**Target volume per atom for Nb2N (P-31m): a search over biaxial strain in the (0001) plane**

At which biaxial strain in the (0001) plane does the volume per atom of Nb2N (P-31m) reach 12.62 Å³, within 0.03 Å³? I answer this with LDA calculations in VASP 6.6.1. Available settings: -3.6, -2.4, -1.2 and 0 %. Calculations at other settings are not possible.

I start at 0 % and obtain 12.99 Å³. Result so far: too high. It is known that stretching a crystal usually gives it more volume, which points to −2.4 %. That run gives 12.64 Å³. The value is close enough to 12.62 Å³, so I end the search after two runs.